The aim is to find the pressure at which the lattice parameter c of NbWMo2S8 (P-6m2) reaches 23.6413 Å, within 0.0200 Å. This is determined by calculations with LDA in the unnamed plane-wave code. The admissible settings for a run are limited to 0, 0.5, 1 and 1.5 GPa.

A first calculation at 1.5 GPa gives a value of 23.5034 Å. At this stage the result was too low. It is known that pressure usually shortens the lattice parameters. Accordingly, the search moved to 1 GPa, where the calculated value was 23.6337 Å. As this is within the tolerance of the target value, no further runs were made. The search required two runs.